We searched 10 crystals of three elements for one with a volume per atom of 12.0 Å³ (within 0.2 Å³). Candidates were calculated one after another with PBE in VASP.

The candidates and their already known mean atomic masses were as follows.

```
candidate   structure  mean atomic mass (u)
Mg6Fe16P7       Fm-3m                    43
Ta2CoMo       Heusler                   129
La3LuO6            Pm                    69
SiSn3O8          Cmmm                    43
Sc3InN4          C2/c                    38
Fe3Rh20B6       Fm-3m                    79
Lu4Al16Co3     P4/mmm                    57
ZnCd3O4         P-6m2                    58
Lu3Ga8Co3        Immm                    90
Ni4Si3Sn           R3                    55
```

Earlier results for crystals of three elements showed that those with a higher mean atomic mass mostly have a larger volume per atom. This guided the choice of candidates. The search began with Lu3Ga8Co3. Its volume per atom was 16.8 Å³. Too high. The next candidate, Sc3InN4, had a lower mean atomic mass of 38 u and came out at 11.9 Å³. So this was the crystal in question, found after two runs.